Finding the biaxial strain in the (001) plane at which ZrHfGe2O8 (P422) attains a chosen density

This section concerns the biaxial strain in the (001) plane needed for the density of ZrHfGe2O8 (P422) to reach 7.256 g/cm³, within a tolerance of 0.020 g/cm³. I ran PET-OMAD-S calculations in UPET at successive settings. Calculations can be carried out only at the following settings: -2.4, -1.2, 0, +1.2 and +2.4 %.

The initial calculation at −1.2 % resulted in 7.510 g/cm³. The value obtained so far was too high. Since stretching a crystal usually lowers its density, I chose 0 % as the next setting, which gave 7.386 g/cm³. A linear estimate from the last two runs places the target near +1.3 %. I therefore ran at +1.2 %, the closest setting available, and obtained 7.269 g/cm³. I consider the search complete at +1.2 %, where I obtain 7.269 g/cm³. In all, it required three runs.